Searching crystals of space group Pm-3m for the desired elastic constant C12

Which of 11 crystals of space group Pm-3m has an elastic constant C12 of 61 GPa, within 5 GPa? The candidates were calculated one at a time with PET-OMat-S in UPET 0.3.1 to answer this. Previous calculations supply the mean nearest-neighbour distance for all candidates, listed in the table that follows.

```
candidate,mean nearest-neighbour distance (Å)
La3InN,2.78
HgRu3C,2.22
Ca3GeAs,2.98
Ni3NCl3,2.30
Cr3GaN,2.07
Ca3GeN,2.61
Ca3GeP,2.92
RhRu3N,2.16
K3SF,2.76
YB6,1.83
Hf3VN4,2.24
```

The choice of candidates was guided by a trend seen earlier for crystals of space group Pm-3m: where the mean nearest-neighbour distance is larger, the elastic constant C12 is mostly lower.

The first candidate is Ca3GeP, whose elastic constant C12 comes out as 12 GPa. Being too low, the result leads to Ca3GeN, a candidate with a smaller mean nearest-neighbour distance of 2.61 Å. Its calculation gives 30 GPa. The two most recent results, joined by a straight line, point to a mean nearest-neighbour distance near 2.08 Å, and Cr3GaN, with 2.07 Å the closest of those left, gives 118 GPa. A linear estimate based on the last two results suggests a mean nearest-neighbour distance of about 2.42 Å. The nearest remaining candidate is Ni3NCl3, at 2.30 Å, with a result of 63 GPa. The value is close enough to 61 GPa to identify this crystal as the one sought, after four runs.